Lattice parameter a of ZrHf2O6 (I4/mmm) as a function of pressure

We seek the pressure that brings the lattice parameter a of ZrHf2O6 (I4/mmm) to 3.59 Å, within 0.01 Å, using SevenNet-l3i5 calculations in SevenNet. Runs can be made only at 0, 4, 8 and 12 GPa.

First result, at 0 GPa, is 3.61 Å. It is known that pressure usually shortens the lattice parameters. With the value too high, the search moves to 8 GPa, which gives 3.57 Å. The linear estimate is about 4.0 GPa, and the nearest setting available is 4 GPa. It gives 3.59 Å. This is within the tolerance, and the search ends.